### Pressure and the lattice parameter a of Ir (fcc)

The task is to find the pressure at which Ir (fcc) has a lattice parameter a of 3.808 Å, to within 0.002 Å. Calculations with MEAM, run in LAMMPS, are used for this. Calculations are available only at the following settings: 0, 5, 10 and 15 GPa.

The search starts at 0 GPa. The result there is 3.840 Å. Result so far: too high. Physical basis for the next step: pressure usually shortens the lattice parameters. Next setting: 5 GPa, giving 3.823 Å. From a linear estimate based on the last two runs, the target should be reached at roughly 9.4 GPa. The nearest available setting is 10 GPa, so the next run is made there. It gives 3.808 Å. The target is reached within the tolerance after three runs, and the search ends here.